Thickness of a film with (10-10) faces and the mean nearest-neighbour distance of GeSn2C (P6_3mc)

The aim of this series of runs is to find the thickness of a film with (10-10) faces at which the mean nearest-neighbour distance of GeSn2C (P6_3mc) reaches 2.3386 Å, within 0.0002 Å. Each run is a PET-OMat-S calculation in UPET 0.3.1. Runs can be carried out at 6.8, 10.1, 13.5 and 16.9 Å and at no other settings.

Starting at 10.1 Å, the value obtained is 2.3381 Å. Because the value falls short of the target and the right direction cannot be told from a single run, a second run is placed at 16.9 Å, with the result 2.3396 Å. The target now lies between the results at 10.1 Å and 16.9 Å, so the next run is at 13.5 Å, between the two, and gives 2.3387 Å. This meets the target of 2.3386 Å within the tolerance, and the search stopped after three runs in total.